The question here is which share of Te replaced by S gives PbTe (rock salt) a density of 7.45 g/cm³, within 0.03 g/cm³, and we settled it with PBE calculations in CP2K 2026.2. The available runs are restricted to 0, 25, 50, 75 and 100 %, and intermediate settings were not computed.

The search began at 100 %, where the value is 7.27 g/cm³.

With the first run at an extreme setting giving too low a value, there was only one way to go, and 50 % was run next, giving 7.50 g/cm³.

With the target between the values at 50 % and 100 %, we tried 75 %, between the two, which yields 7.36 g/cm³.

None of the available settings gives a result within the tolerance of the target. The target, 7.45 g/cm³, sits between the results at the adjacent settings 50 % and 75 %. The closer one is 50 %, at 7.50 g/cm³, and linear interpolation places the target at roughly 59 %.